The aim is to find, among 13 crystals of space group C2/m, one with a formation energy of −0.9758 eV/atom within 0.1000 eV/atom. Candidates are calculated one after the other with PBEsol in SIESTA 5.4.2. The known mean atomic mass of the candidates is as follows.

| candidate | mean atomic mass (u) |
|---|---|
| Al4Ni3 | 41 |
| La4SiO8 | 55 |
| Ti2Mo5 | 82 |
| CoCu | 61 |
| LiCrO2 | 23 |
| Na5LiF6 | 20 |
| Zr4Hf3N7 | 71 |
| MnFe3Ni8 | 58 |
| Ge3SnS4 | 58 |
| Al3InN4 | 31 |
| ZrAg2PbS4 | 80 |
| Li2ScAg2 | 55 |
| Cu2Pt | 107 |

For crystals of space group C2/m, earlier results indicate that the formation energy is mostly higher where the mean atomic mass is higher. The choice of candidates follows this. The first candidate is CoCu, with a formation energy of 0.1451 eV/atom. This lies above the target. With its lower mean atomic mass of 41 u, Al4Ni3 is calculated next and gives −0.3824 eV/atom. Being above the target, this calls for a lower mean atomic mass. Al3InN4, at 31 u, gives −1.0262 eV/atom. This result lies within the tolerance, so this crystal is the one looked for.